## Matching a required mean nearest-neighbour distance within crystals of three elements

Candidates are taken from 13 crystals of three elements and calculated one by one with the unnamed plane-wave code at the r2SCAN level, until one has a mean nearest-neighbour distance within 0.0500 Å of 3.0548 Å.

Mean atomic mass is already known for each candidate:

| candidate | structure | mean atomic mass (u) |
|---|---|---|
| NbMnO4 | P2/c | 35 |
| ZnPbP2 | I-42d | 84 |
| Sr3MgSi8 | R32 | 43 |
| Zr3HfPb8 | Cm | 176 |
| K3SbS4 | I-43m | 46 |
| ZnCO3 | R-3c | 25 |
| NbGaO4 | P2/c | 38 |
| Al3Ni2Ru | P-3m1 | 50 |
| GaB6P7 | R3m | 25 |
| LiGaTe2 | P3m1 | 83 |
| Ta2IrW | Heusler | 184 |
| CdSn4Te5 | I4 | 123 |
| LaNbO4 | C2/m | 49 |

Among crystals of three elements, a higher mean atomic mass has mostly gone with a larger mean nearest-neighbour distance in earlier results, and the search uses this. The search starts with LaNbO4, which gives 1.9929 Å. The result falls short of the target. The next choice, Zr3HfPb8, has a higher mean atomic mass of 176 u and gives 3.0809 Å. With 3.0809 Å, Zr3HfPb8 meets the target of 3.0548 Å after two runs.